# Tuning the bulk modulus of InAs (zinc blende) by share of In replaced by Al

The question is at which share of In replaced by Al the bulk modulus of InAs (zinc blende) reaches 62.07 GPa, within 0.60 GPa. Calculations with PET-OMAD-S in UPET answer it. Each run must use one of the settings 0, 25, 50, 75 and 100 %.

Starting at 25 % gives a value of 56.95 GPa. This falls short of the target. A second setting is tried to see the trend. At 75 % the result is 63.17 GPa. The target lies between the results at 25 % and 75 %. The next run is at 50 %, between the two. It gives 60.16 GPa. The settings 50 % and 75 % are neighbours among those available. The target of 62.07 GPa lies between their results. Neither result is within the tolerance. The closer of the two is 75 %, with 63.17 GPa. A straight line between the two results reaches the target at about 66 %.